The question is at which biaxial strain in the (001) plane the mean nearest-neighbour distance of VGa (Cmcm) reaches 2.538 Å, within 0.002 Å. I approached it with r2SCAN+SOC calculations in the unnamed code. Calculations can only be run at the following settings: -1.5, -0.75, 0, +0.75 and +1.5 %.

At 0 %, the calculation gives 2.528 Å. At this point the result is too low. It is known that stretching a crystal usually moves its atoms apart, so the search moves to +0.75 %. This gives 2.534 Å. A straight line through the last two runs reaches the target at about +1.25 %. The nearest available setting is +1.5 %, which gave 2.539 Å. That is close enough to the target of 2.538 Å, and the search concludes after three runs.

For completeness, the runs are listed here in the order in which they were done.

| strain (%) | mean nearest-neighbour distance (Å) |
|---|---|
| 0 | 2.528 |
| 0.75 | 2.534 |
| 1.5 | 2.539 |